The target is a formation energy of −0.54 eV/atom, with a tolerance of 0.06 eV/atom, among 11 crystals that contain strontium. Each candidate is calculated in turn with HSE06 in the unnamed code.

Listed below is the volume per atom of the candidates, as found in earlier calculations.

```
candidate      structure  volume per atom (Å³)
SrReTeO6            P312                14.741
SrCuAuGe2          I-4m2                20.134
SrS3                Aea2                25.440
Ba2SrCaLi4Bi4       C2/m                30.246
SrCdO2            P4/mmm                15.024
Sr2NiCuP2          P-6m2                20.334
SrCa5Li3Pt3           Cm                28.919
SrCaLiPt              Cm                30.659
SrCoGe2O6           C2/c                12.659
Sr2MgS3            P-3m1                23.895
SrPd4O8             R-3m                15.062
```

Earlier results for crystals that contain strontium show that those with a larger volume per atom mostly have a higher formation energy. This guides the choice of candidates. First in line is SrCdO2, with a formation energy of −1.86 eV/atom. Too low. The search turns to Ba2SrCaLi4Bi4, whose volume per atom of 30.246 Å³ is larger, and finds −0.97 eV/atom. Since the value is below the target, a candidate with a larger volume per atom is chosen: SrCaLiPt, at 30.659 Å³. Its result is −0.52 eV/atom. This is the crystal that was looked for, so the search ends here.